**Tuning the density of PtRu (WC type) by pressure**

This search looks for the pressure at which PtRu (WC type) has a density of 16.857 g/cm³, within 0.020 g/cm³. Each run uses rev-vdW-DF2 in CP2K 2026.2. Runs are available only at 0, 2, 4, 6 and 8 GPa.

Starting at 0 GPa, the calculation gives 16.756 g/cm³.

The last result was too low. The next setting was chosen on the side indicated by a known effect. That effect is that pressure raises the density. With 2 GPa, the value is 16.871 g/cm³.

The target of 16.857 g/cm³ is reached within the tolerance. The search ends here after two runs.

By interpolation, the setting for exactly 16.857 g/cm³ is about 1.76 GPa.